**A search over biaxial strain in its plane for a target band gap of Ge2BiSb3Te8 (single layer)**

Using PBE0@PBE in GPAW 26.7.0, we look for the biaxial strain in its plane at which the band gap of Ge2BiSb3Te8 (single layer) comes to 1.28 eV, with a tolerance of 0.01 eV. The calculations use crystal structures that we relax beforehand with r2SCAN. Only the settings 0, +0.75, +1.5 and +2.25 % are open to us for calculations.

We begin with a run at +1.5 %, which gives 1.12 eV. The value lies below the target. Since a single run does not tell us the direction, we try +2.25 % next and obtain 1.05 eV.

A straight line through the last two runs reaches the target at about -0.21 %. The nearest available setting is 0 %, which gives 1.28 eV. The result falls within the tolerance, so no further run is needed.

To keep track of the steps, the table below sets out every run in the order in which it happens.

```
strain (%)  band gap (eV)
1.5                  1.12
2.25                 1.05
0                    1.28
```